### The lattice parameter b of Hf5C2N3 (C2/m) as a function of share of Hf replaced by W

For Hf5C2N3 (C2/m), which share of Hf replaced by W brings the lattice parameter b to 3.2126 Å, give or take 0.0020 Å? We find out by running PBEsol in Quantum ESPRESSO 7.5. Only the settings 0, 6.67, 10 and 20 % can actually be computed here.

Starting at 0 %, we obtain 3.2164 Å. We started at the edge of the range and landed too high. From here the search can only go one way, so we try 10 %. This gives 3.2067 Å.

Drawing a straight line through the last two results, we expect the target at about 3.9 %. At 6.67 %, the nearest setting we can use, the result is 3.2069 Å. So the search ends without a match. Between 0 % and 6.67 % the result crosses 3.2126 Å, yet both results miss the tolerance. We report 0 %, which gives 3.2164 Å, as the closest. A linear estimate puts the target at about 2.7 %.